### Screening crystals of space group I-4 by minimum direct gap

Which of 12 crystals of space group I-4 has a minimum direct gap of 0.862 eV, within 0.090 eV? We calculate the minimum direct gap for one candidate at a time, using PBEsol in Quantum ESPRESSO 7.5.

We start from values found in earlier calculations. The following table gives the mean nearest-neighbour distance for each candidate.

```
candidate   mean nearest-neighbour distance (Å)
BPS4                                       1.95
LiAuRe2O8                                  1.85
MgAl2GeN4                                  1.91
LiIn2AgS4                                  2.44
HfSiGe2O8                                  1.78
HfSnS4                                     2.40
In2CdSe4                                   2.61
LiIn2AgTe4                                 2.74
Ga2CdTe4                                   2.66
MgGa2GeN4                                  1.92
SrZrHfPbO6                                 2.18
LiIn2AgSe4                                 2.56
```

A trend from earlier results guides the choice. Among crystals of space group I-4, those whose mean nearest-neighbour distance is larger mostly have a minimum direct gap that is smaller. We start the search with SrZrHfPbO6 and obtain 3.409 eV. That is too high, so next we pick a crystal with a larger mean nearest-neighbour distance: LiIn2AgTe4, at 2.74 Å. It gives 0.808 eV. The result lies within the tolerance, so we have found the crystal we wanted after two runs.